We want the volume per atom of KYMgN2 (P-4m2) to come to 20.5 Å³, within 0.1 Å³, by changing the pressure. Calculations with PBEsol in VASP show when it does. Only the settings 0, 1, 2, 3 and 4 GPa are available for runs.

Start with 0 GPa: the result is 21.2 Å³. The value is too high. Since pressure lowers the volume per atom, the next setting to try is 1 GPa, which gives 20.7 Å³. That step went the right way but not far enough, so we go on to 2 GPa. It gives 20.2 Å³. Here the search ends without a match. The results for 1 GPa and 2 GPa bracket 20.5 Å³, but neither is close enough. The best available is 1 GPa, giving 20.7 Å³. Straight-line interpolation puts the target at about 1.4 GPa.